### Adjusting the strain along [0001] under uniaxial stress to set the Fermi velocity of AuSn (NiAs type)

Using r2SCAN in VASP, we seek the strain along [0001] under uniaxial stress for which the Fermi velocity of AuSn (NiAs type) comes to 11.97 ×10⁵ m/s, allowing a tolerance of 0.01 ×10⁵ m/s. Only the settings -1.5, -0.75, 0, +0.75 and +1.5 % were available for the calculations, and any answer must be drawn from them.

We begin at 0 %, which yields 12.05 ×10⁵ m/s. Since the value is too high and one point gives no direction, we try −0.75 % next, which yields 12.07 ×10⁵ m/s. The previous step moved away from the target, so we turn to +0.75 %, on the opposite side, which yields 12.01 ×10⁵ m/s. Following a linear estimate of about +1.75 % from the last two runs, we take the closest available setting, +1.5 %, which gives 11.97 ×10⁵ m/s. That is close enough to the target of 11.97 ×10⁵ m/s, and the search is complete after four runs.

For reference, the runs discussed so far are gathered below in the sequence in which they were performed.

| strain (%) | mean Fermi velocity (×10⁵ m/s) |
|---|---|
| 0 | 12.05 |
| −0.75 | 12.07 |
| 0.75 | 12.01 |
| 1.5 | 11.97 |